Which of 9 crystals that contain gallium has a minimum direct gap of 1.03 eV, within 0.07 eV? We calculate the minimum direct gap for one candidate at a time, with evGW0@r2SCAN in VASP 6.6.1. The atomic positions and cells had been relaxed with HSE06 before these runs. We start from the mean atomic mass, which is known for all candidates:

| candidate | structure | mean atomic mass (u) |
|---|---|---|
| GaAlSb2 | P3m1 | 85.06 |
| Sc2GaN3 | C2/c | 33.61 |
| TaNb3Ga4O16 | C2 | 41.44 |
| Ga3In2As5 | Imm2 | 81.34 |
| Ga2TeSe | Ima2 | 86.50 |
| GaBAsP | Pmm2 | 46.61 |
| SrGaSiH | P3m1 | 46.61 |
| AlGa4InN6 | Cmmm | 42.06 |
| GaBAsP | R3m | 46.61 |

Earlier results hold a useful hint for crystals that contain gallium. Those with a higher mean atomic mass tend to have a smaller minimum direct gap. So the mean atomic mass guides the search. We begin with TaNb3Ga4O16 and obtain 5.31 eV. This is too high. So we pick a crystal with a higher mean atomic mass: GaAlSb2, with 85.06 u. It gives 1.11 eV. Linear estimate puts the mean atomic mass at about 85.89 u, so Ga2TeSe (86.50 u) is next. It gives 0.63 eV. The search is over, and it found nothing. By the results and the search rule, the mean atomic mass of the wanted crystal should be between 85.06 u and 86.50 u. No untried candidate has a value there. The best result was that of GaAlSb2, which gave 1.11 eV.